Finding a crystal with a target effective electron mass among crystals that contain scandium

Here the search runs over crystals, not settings: 12 crystals that contain scandium, each calculated in turn with r2SCAN in VASP, until one has an effective electron mass of 0.28 mₑ within 0.04 mₑ. All structures had first been relaxed with a separate method, PBEsol.

Each candidate's band gap is known from earlier calculations and is shown below.

```json
[
  {"candidate": "ScAlN2 (P2/m)", "band gap (eV)": 1.07},
  {"candidate": "YScO3 (P-3m1)", "band gap (eV)": 4.08},
  {"candidate": "Sc3AlN4 (C2/m)", "band gap (eV)": 0.63},
  {"candidate": "YSc3Ga3N7 (R3m)", "band gap (eV)": 1.09},
  {"candidate": "ScAl6GaN8 (P1)", "band gap (eV)": 4.24},
  {"candidate": "ScAlN2 (R3m)", "band gap (eV)": 3.46},
  {"candidate": "YSc3InN5 (R3m)", "band gap (eV)": 0.91},
  {"candidate": "La2ScAlO6 (P4/mmm)", "band gap (eV)": 3.41},
  {"candidate": "YScAl2N4 (P4/mmm)", "band gap (eV)": 0.89},
  {"candidate": "ScBiO3 (R3m)", "band gap (eV)": 3.29},
  {"candidate": "ScAlInN3 (Imm2)", "band gap (eV)": 2.42},
  {"candidate": "LuSc2TaO7 (C222_1)", "band gap (eV)": 3.86}
]
```

Among crystals that contain scandium, a larger band gap mostly goes with a larger effective electron mass, according to earlier results. This helps us choose. The first candidate is YScO3, with an effective electron mass of 1.03 mₑ. To come down, we choose ScAlInN3, whose band gap is smaller, at 2.42 eV. Its result is 0.56 mₑ. A linear estimate from the last two results points to a band gap near 1.43 eV. The closest remaining candidate is YSc3Ga3N7, at 1.09 eV, which gives 0.41 mₑ. This lies above the target. A crystal with a smaller band gap comes next, namely Sc3AlN4 (0.63 eV), and the result is 0.29 mₑ. So this is the crystal we wanted, found after four runs.